Task: find the pressure at which the band gap of ScGaIn2O6 (P-6m2) reaches 1.934 eV, within 0.020 eV. Calculations with PBE in Quantum ESPRESSO. Runs are available only at 0, 2, 4, 6 and 8 GPa.

Initial setting 4 GPa, result 1.847 eV.

Value too low. Probe at 2 GPa to find the direction: 1.770 eV.

A line through the last two results gives about 6.3 GPa. Nearest setting is 6 GPa, result 1.922 eV.

This is within the tolerance around the target of 1.934 eV, so the search ends here after three runs.

For reference, the runs in the order performed:

```
pressure (GPa)  band gap (eV)
4                       1.847
2                       1.770
6                       1.922
```